At what thickness of a film with (10-10) faces does the minimum direct gap of AlN (wurtzite) come to 3.40 eV, within a tolerance of 0.01 eV? This is settled by calculations at the r2SCAN level in VASP. Calculations are, however, available only at 8.1, 10.8, 13.5 and 16.2 Å, so the answer must be drawn from these settings alone.

At 8.1 Å, the calculation yields 3.15 eV. At the extreme setting tried first, the value came out too low. This leaves only the settings on one side of it, and of these 13.5 Å is the next to be tried, yielding 3.35 eV. The change was in the right sense but too small, and 16.2 Å, beyond the last setting, is tried next. This yields 3.39 eV. The target of 3.40 eV is thereby met to within the tolerance, and the search stops here.

For reference, every run is gathered in the following table, arranged in the order in which it was made.

| thickness (Å) | minimum direct gap (eV) |
|---|---|
| 8.1 | 3.15 |
| 13.5 | 3.35 |
| 16.2 | 3.39 |